The aim was a mean nearest-neighbour distance of 1.955 Å for TaSbO5 (P2/m), within 0.001 Å, by varying the biaxial strain in the (001) plane. Calculations used AM05 in SIESTA. Only 0, +0.8, +1.6 and +2.4 % are available as settings for the runs.

The first run, at 0 %, gives 1.947 Å. The current result is too low. Because stretching a crystal usually moves its atoms apart, the search moved to +1.6 %, which gave 1.955 Å. This is within the tolerance, and the search ends.